## Which biaxial strain in the (110) plane brings GaN (zinc blende) to the set band gap

Target: a band gap of 1.86 eV for GaN (zinc blende), within 0.03 eV, to be reached by adjusting the biaxial strain in the (110) plane. Runs use r2SCAN in VASP. Possible settings: 0, +1, +2 and +3 % only.

At +3 % the result is 1.61 eV.

The first run used an extreme setting and gave a value that is too low, so only settings on one side remain. Next is +2 %, which gives 1.79 eV.

The last change moved toward the target without reaching it, so +1 % is next and gives 1.96 eV.

Neither +1 % nor +2 % is within the tolerance, although 1.86 eV falls between their results and no available setting lies between them. Best: +2 %, 1.79 eV. Interpolating linearly gives about +1.6 %.